The task is to pick from 9 crystals that contain tellurium the one whose bulk modulus comes within 1 GPa of 56 GPa. Calculations with BEEF-vdW in VASP are run for one candidate at a time. Earlier calculations give the volume per atom of each candidate, as listed in the table below.

| candidate | structure | volume per atom (Å³) |
|---|---|---|
| AlCuTe2 | I-42d | 28.693 |
| AlTe | rock salt | 25.596 |
| AlAgTe2 | I-42d | 32.171 |
| BeTe | zinc blende | 23.001 |
| MgSnPbTe3 | P3m1 | 32.620 |
| ScAuTe2 | R-3m | 33.974 |
| Al2CuAgTe4 | I-4 | 30.377 |
| CaTe | zinc blende | 45.683 |
| Mg2Al2Te2S3 | P-3m1 | 25.331 |

Earlier results for crystals that contain tellurium show that volume per atom and bulk modulus mostly move in opposite directions, so that a larger volume per atom tends to go with a smaller value of bulk modulus. We use this to guide the choice among the candidates.

For Mg2Al2Te2S3, our first candidate, the result is 23 GPa. That falls short, so we pick a candidate with a smaller volume per atom, namely BeTe (23.001 Å³), which yields 56 GPa. The result meets the condition, so this is the crystal sought, found after two runs.